### Which biaxial strain in the (100) plane brings Mg2PN3 (Cmc2_1) to the target in-plane stress?

We want the biaxial strain in the (100) plane that brings the in-plane stress of Mg2PN3 (Cmc2_1) to −3.81 GPa, allowing 0.70 GPa either way. Calculations with PBEsol in VASP 6.6.1 settle this. The settings we can compute are limited to -2.4, -1.2, +1.2 and +2.4 %.

To begin with, we calculate at −2.4 % and get −6.65 GPa.

With the value too low at this point, the physics helps: more stretching needs more tensile stress. Following that, the next setting is +1.2 %, which gave 3.37 GPa.

The linear estimate from the last two runs is about −1.4 %. The nearest setting we can use is −1.2 %, and it gives −3.36 GPa.

This is close enough to the target of −3.81 GPa, and the search ends after three runs.

To keep things easy to follow, all runs are collected below in the order they were done.

| strain (%) | in-plane stress (GPa) |
|---|---|
| −2.4 | −6.65 |
| 1.2 | 3.37 |
| −1.2 | −3.36 |